### Setting biaxial strain in the (110) plane to obtain a target volume per atom for Sn (diamond)

The question was which biaxial strain in the (110) plane gave Sn (diamond) a volume per atom of 36.2 Å³, within 0.1 Å³. It was answered with calculations using r2SCAN in VASP. Runs were possible only at the following settings: -0.8, 0, +0.8 and +1.6 %.

The first run, at 0 %, gave 35.4 Å³. At this point the result was too low. It is known that stretching a crystal usually gives it more volume. The search therefore moved to +1.6 %, which gave 36.2 Å³. This was within the tolerance of the target, and the search ended after two runs.